Using GPAW with GLLB-SC, I looked for the biaxial strain in the (001) plane at which the band gap of Na2ZnSiO4 (Pc) came to 6.582 eV, allowing a deviation of 0.005 eV. The crystal structures had been relaxed with r2SCAN before these calculations. The set of settings open to calculation was -2.4, -1.2, 0, +1.2 and +2.4 %, and nothing else.

At 0 %, the first result was 6.615 eV. The value was above the target, but a single run gave no direction, so I tried +1.2 % as well. That gave 6.584 eV. That matched the target of 6.582 eV within the tolerance, so I stopped.